**Tuning the band gap of In3TeSeS (Cm) by pressure**

To find the pressure at which the band gap of In3TeSeS (Cm) comes to 0.896 eV within 0.008 eV, we ran HSE06@PBE calculations in GPAW. Before these calculations, all structures had already been relaxed with r2SCAN+D3(BJ). The possible settings were 0, 1.5, 3 and 4.5 GPa, and runs were restricted to these.

A first run was made at 0 GPa and gave 1.106 eV.
After the first run at the end of the range gave too high a value, the only settings left were on one side of it. We ran 1.5 GPa next. The result was 0.952 eV.
Still short of the target, though moving the right way. We went on to 3 GPa, which gave 0.897 eV.
This was close enough to 0.896 eV, which ended the search after three runs.